Screening crystals of space group P-43m for a target band gap

PBEsol+D3(BJ) calculations in GPAW 26.7.0, one candidate at a time, seek a band gap of 1.1 eV (within 0.1 eV) among 11 crystals of space group P-43m.

The table gives the mean atomic mass, already known, for every candidate.

```
candidate,mean atomic mass (u)
Zn4TeSe3,78.25
Hg4TeSe3,145.86
Cd4SeS3,78.10
Na5Li3O4,16.65
Hg4SeS3,122.19
ZnCd3Se4,89.81
CdHg3Te4,153.07
B4AsN3,20.02
Zn4SeS3,54.58
Ga4SbP3,61.70
GaAl3N4,25.84
```

Earlier results for crystals of space group P-43m show that a higher mean atomic mass mostly goes with a smaller band gap. This guides the choice among the candidates.

The first candidate is Zn4SeS3, with a band gap of 1.9 eV.

Since the value is too high, the search moves to a higher mean atomic mass: Zn4TeSe3 (78.25 u), giving 1.1 eV.

With the result inside the tolerance of the target, this crystal is the one sought. The search took two runs.